## Searching among crystals that contain tellurium for a crystal with a chosen band gap

This search looks among 8 crystals that contain tellurium for a band gap of 0.737 eV within 0.060 eV. Each candidate is calculated in turn with PBE in VASP. Earlier calculations already provide formation energy for all candidates, summarised in this table.

```json
[
  {"candidate": "HfSn3TeSe2S5", "structure": "P1", "formation energy (eV/atom)": -0.545},
  {"candidate": "Co3NiTe4", "structure": "P2/m", "formation energy (eV/atom)": -0.087},
  {"candidate": "Cd4TeSe2S", "structure": "Pmm2", "formation energy (eV/atom)": -0.570},
  {"candidate": "Rb2TeCl6", "structure": "Fm-3m", "formation energy (eV/atom)": -1.311},
  {"candidate": "K4MnZnTe4", "structure": "I222", "formation energy (eV/atom)": -0.826},
  {"candidate": "Zn6Be4Te6Se3S", "structure": "Pm", "formation energy (eV/atom)": -0.489},
  {"candidate": "GeSnTeSe", "structure": "R3m", "formation energy (eV/atom)": -0.252},
  {"candidate": "ScFeTe3", "structure": "cubic perovskite", "formation energy (eV/atom)": 0.124}
]
```

Guiding the choice is a rule from earlier results for crystals that contain tellurium: as formation energy rises, band gap mostly falls.

The search begins with Rb2TeCl6, which gives 2.655 eV.

Since the result is too high, Zn6Be4Te6Se3S is chosen next for its higher formation energy of -0.489 eV/atom, and it gives 0.759 eV.

With this result the crystal that was looked for has been found.